Selecting from crystals that contain barium by electronic permittivity

With PBE in Quantum ESPRESSO 7.5, the electronic permittivity of 12 crystals that contain barium is calculated in turn to find one within 0.10 of 4.56.

Earlier calculations supply the following values of band gap:

```
candidate,structure,band gap (eV)
Ba3CaCl8,Pm-3m,4.715
Ba2IBrF2,P4mm,4.378
Ba3PbF8,Pm-3m,5.406
BaI2,fluorite,3.594
Ba2CaMoO6,Fm-3m,2.108
Ba3CaF8,Pm-3m,5.978
BaCaTi2O6,Amm2,2.317
BaClF,P4/nmm,5.441
BaSr3F8,Pm-3m,6.495
Ba2ZrTiO6,Amm2,2.809
BaS,rock salt,2.222
Ba2HfO4,I4/mmm,3.507
```

The choice is guided by earlier results for crystals that contain barium: where the band gap is larger, values of electronic permittivity are mostly lower. First comes BaClF, which gives 2.92. The value is too low, so Ba2ZrTiO6 is tried next for its smaller band gap of 2.809 eV. It gives 5.06. A straight line through the last two results puts the target at a band gap of about 3.424 eV. Of the crystals left, Ba2HfO4 comes nearest (3.507 eV), and it gives 4.32. For a target of 4.56, the search rule and the results so far narrow the band gap to between 2.809 eV and 3.507 eV. No untried candidate lies in this interval, so the search stops here. The closest result remains 4.32, for Ba2HfO4.